## Identifying a crystal with a specified electron affinity among films with (110) faces

Which of 13 films with (110) faces has an electron affinity of 0.80 eV, within 0.10 eV? Candidates are calculated one at a time with PBE in VASP.

The following table gives the band gap of every candidate. These values come from earlier calculations.

| candidate | crystal structure | film | band gap (eV) |
|---|---|---|---|
| CsRbGeF6(110) | F-43m | 9.5 Å | 5.8 |
| InN(110) | zinc blende | 7.1 Å | 0.6 |
| Rb2BrCl(110) | P4/mmm | 8.7 Å | 3.8 |
| ZnBeO2(110) | I-42d | 7.6 Å | 2.6 |
| Cd3Se2S(110) | Cmc2_1 | 4.2 Å | 2.2 |
| CsRbSnBr6(110) | F-43m | 7.9 Å | 1.7 |
| NbN(110) | I4_1md | 5.1 Å | 0.2 |
| LiPN2(110) | I-42d | 4.8 Å | 2.8 |
| CsKF2(110) | P4/mmm | 8.8 Å | 4.4 |
| KCl(110) | CsCl type | 16.3 Å | 4.2 |
| ZnGeAs2(110) | I-42d | 4.1 Å | 1.0 |
| BN(110) | zinc blende | 7.7 Å | 2.4 |
| Cu2P2O7(110) | C2/m | 5.2 Å | 0.3 |

The choice was guided by earlier results for films with (110) faces, in which a larger band gap mostly comes with a smaller electron affinity.

The first candidate is KCl(110), with an electron affinity of 1.32 eV. Since the value is too high, the next candidate should have a larger band gap. CsKF2(110) (4.4 eV) is chosen and gives 0.84 eV. This is the crystal being searched for, and the search ends after two runs.